This search looks for the strain along [1-100] under uniaxial stress at which Co3Si (P6_3/mmc) has a transverse strain of −0.9 %, within 0.1 %. Each run uses MACE-MPA-0 in MACE. Runs are available only at -3, -1.5, +1.5 and +3 %.

Starting at +1.5 %, the calculation gives −0.5 %.

The last result was too high. The next setting was chosen on the side indicated by a known effect. That effect is that a crystal that is stretched in one direction usually shrinks across it. With +3 %, the value is −0.9 %.

The search finished after two runs. The last result is within the tolerance.